This section searches for the biaxial strain in the (0001) plane at which W3MoSe8 (P-6m2) has a minimum direct gap of 2.000 eV, within 0.010 eV. The runs use HSE06@PBE in GPAW. The geometries come from an earlier relaxation with PBE+D3(BJ). The data set covers -1, -0.5, 0, +0.5 and +1 % and no intermediate settings.

The first run, at −1 %, gives 2.054 eV.

A first run at the edge of the range gave a value that was too high. Because settings remain on one side only, 0 % is tried next. It gives 1.934 eV.

Drawing a straight line through the last two results puts the target near −0.55 %. The closest setting on offer, −0.5 %, gives 1.994 eV.

This is within the tolerance, so the search ends here.